Selection from films with (010) faces that contain phosphorus by electron affinity

Which of 10 films with (010) faces that contain phosphorus has an electron affinity of 3.47 eV, within 0.03 eV? Candidates are calculated one after another with HSE06@PBE in GPAW. Prior to these calculations, the structures had been relaxed with PBE.

The band gap of each candidate is known from earlier calculations and is listed below.

| candidate | crystal structure | film | band gap (eV) |
|---|---|---|---|
| Ga4As3P(010) | Cm | 4.0 Å | 2.26 |
| Al2InP3(010) | – | 12 Å, P at the surface | 1.79 |
| AlGa2P3(010) | – | 12 Å, P at the surface | 1.87 |
| AlGa5P6(010) | Cm | 11.7 Å | 1.84 |
| Ga3In2P5(010) | Cm | 4.0 Å | 2.57 |
| Al4SbAsP2(010) | Cm | 10.1 Å | 1.32 |
| Al2SbP(010) | Cm | 4.1 Å | 2.39 |
| AlGa2InP4(010) | Cm | 5.9 Å | 1.83 |
| Al2Ga2AsP3(010) | Cm | 7.8 Å | 2.39 |
| Al4GaAsP4(010) | Cm | 3.9 Å | 2.90 |

Earlier results for films with (010) faces that contain phosphorus show that those with a larger band gap mostly have a smaller electron affinity. This is used to guide the choice of candidates.

1. For Al4SbAsP2(010), the first candidate, the electron affinity comes out as 4.28 eV.
2. Too high. A larger band gap is chosen next, that of Al2SbP(010) (2.39 eV), which yields 3.46 eV.

This crystal is therefore the one that was sought, and the search ends.